The task is to find, among 10 point defects in crystals that contain aluminium, a crystal with a maximum gap near the Fermi level of 3.8 eV within 0.1 eV. We use r2SCAN in GPAW and treat the candidates one by one.

Previous calculations provide the change in volume per atom of all candidates, and the following table summarizes them.

```
candidate	crystal structure	defect	change in volume (%)
AlInAsP	R3m	Pb-doped, cell of 28 atoms	2.983
AlGa4As2P3	Imm2	12.5% Ge	0.689
Al2GaSb3	P3m1	Hg-doped, cell of 24 atoms	1.096
Al6SbAs4P	C222	25% Te	4.107
AlInSbP	R3m	25% Be	-3.393
Al2Ga3As5	R3m	Si-doped, cell of 30 atoms	0.242
TaAlO4	Pbcn	6.25% Cl	4.576
Al3Ga3PN5	P1	6.67% S	3.414
InAlSb2	P3m1	25% Zn	-3.220
Al2BP3	P3m1	16.7% Se	0.779
```

Within point defects in crystals that contain aluminium, a crystal with a larger change in volume per atom mostly also has a larger maximum gap near the Fermi level, according to earlier results. The choice of the next candidate rests on this.

A first calculation, for AlInSbP with 25% Be, returns 0.6 eV.

We are below the target and move to Al6SbAs4P with 25% Te, whose change in volume per atom of 4.107 % is larger. This gives 1.1 eV.

Since the result falls short of the target, the next candidate has a larger change in volume per atom. We take TaAlO4 with 6.25% Cl (4.576 %) and find 3.8 eV.

With this crystal the search reaches its goal. It takes three runs in all.